Task: among 11 crystals that contain oxygen, find one with a volume per atom of 10.9 Å³ ± 0.2 Å³. Candidates are calculated one by one with PBEsol in VASP. For every candidate the mean atomic mass is known beforehand. It is given below.

| candidate | mean atomic mass (u) |
|---|---|
| BaLa2Cu2O6 (I4/mmm) | 58.02 |
| NdCu2BiSe2O2 (P4mm) | 83.78 |
| NbVO4 (P-42_1m) | 34.64 |
| MgCu3O4 (Pm-3m) | 34.87 |
| La2AlRuO6 (R-3) | 50.19 |
| RuPbTeO3 (Amm2) | 80.64 |
| MgGa2O4 (spinel) | 32.54 |
| LiLaSn2O6 (P4/mmm) | 47.93 |
| AlCuO2 (R3m) | 30.63 |
| Gd2SO2 (I4/mmm) | 75.71 |
| Sr2LuFeO6 (Fm-3m) | 50.20 |

For crystals that contain oxygen, a higher mean atomic mass has mostly been found together with a larger volume per atom in earlier results. The next candidate was selected on this basis.

RuPbTeO3 is calculated first: 16.7 Å³.

The value exceeds the target. A lower mean atomic mass is chosen, that of NbVO4 (34.64 u), giving 10.8 Å³.

This matches the target within the tolerance, and the search ends with this crystal.